The aim was to find the pressure that brings the mean nearest-neighbour distance of Co4Si3Ge (P2_1) to 2.3025 Å, within 0.0010 Å. I calculated it with r2SCAN in the unnamed plane-wave code. I can only run the calculation at the following settings: 0, 2.5, 5, 7.5 and 10 GPa.

The first run, at 0 GPa, gives 2.3091 Å. The current value is too high. From physics, pressure usually brings the atoms closer together. The next setting is therefore 2.5 GPa, and there the value is 2.3031 Å. With this result the search is finished, after two runs in total.